### Searching crystals that contain oxygen for a given band gap

The question is which of these 11 crystals that contain oxygen has a band gap of 4.1 eV, within 0.2 eV. The band gap is calculated with PBE+D3(BJ) in VASP 6.6.1, one candidate at a time.

Earlier calculations give the mean nearest-neighbour distance for every candidate, listed below.

```
candidate  structure  mean nearest-neighbour distance (Å)
Na2Bi2SO3       Imm2                                 2.36
ZrNbGe2O8       Pmm2                                 1.95
SiGeO4          P2_1                                 1.67
H2O           C222_1                                 1.08
VO2        CdI2 type                                 1.94
Al2SiPbO6      P-3m1                                 1.87
WO2         fluorite                                 2.13
AlIn3O6           R3                                 2.00
Sb3AsO6         P2_1                                 1.93
WO2              R3m                                 2.05
Mg2H2O3        P-3m1                                 1.45
```

Earlier results for crystals that contain oxygen show that those with a larger mean nearest-neighbour distance mostly have a smaller band gap. That guides the choice of the next candidate.

For Na2Bi2SO3, the first candidate, the result is 1.6 eV. To bring the value up, the next candidate has a smaller mean nearest-neighbour distance: Sb3AsO6 (1.93 Å). The result is 2.9 eV. A straight line through the last two results puts the target at a mean nearest-neighbour distance of about 1.53 Å. Of the remaining candidates, Mg2H2O3 comes closest with 1.45 Å, and it gives 4.1 eV. With this result inside the tolerance, the search is complete after three runs.